At which pressure does the lattice parameter a of LuAuSn (half-Heusler) reach 6.512 Å, within 0.004 Å? This is answered with PBEsol calculations in SIESTA 5.4.2. Only the following settings can be run: 0, 1, 2 and 3 GPa.

A first calculation at 0 GPa gives 6.561 Å. The value so far is too high. Since pressure usually shortens the lattice parameters, the next setting should lie on the side that corrects this, so the next run uses 1 GPa. It gives 6.539 Å. Drawing a straight line through the last two points puts the target near 2.2 GPa. We run at 2 GPa, the closest setting, and get 6.519 Å. The last step went the right way but not far enough, so the next run is at 3 GPa, further on. It gives 6.499 Å. Settings 2 GPa and 3 GPa are neighbours, and their results bracket 6.512 Å. Neither is close enough. The nearest result comes from 2 GPa (6.519 Å). Linear interpolation puts the target near 2.4 GPa.